# Determination of the share of B replaced by C required for a target lattice parameter a in AgB (P6_3/mmc)

Calculations at the SevenNet-0 level with SevenNet 0.13.0 were used to find the share of B replaced by C for which the lattice parameter a of AgB (P6_3/mmc) equals 4.3730 Å to within 0.0080 Å. No runs are possible at settings other than 0, 25, 50 and 75 %.

A value of 4.9474 Å resulted from the initial run at 75 %. The first run sat at the edge of the available settings and exceeded the target. The search therefore moved inward to 25 %, where the result was 4.3899 Å. As the target had not yet been reached, the setting was moved further to 0 %, where 4.3510 Å was obtained. No setting was found that meets the tolerance. The results for 0 % and 25 %, two neighbouring settings, lie on either side of 4.3730 Å. With 4.3899 Å, 25 % comes closest. Interpolating linearly between the two results gives an estimate of about 14 %.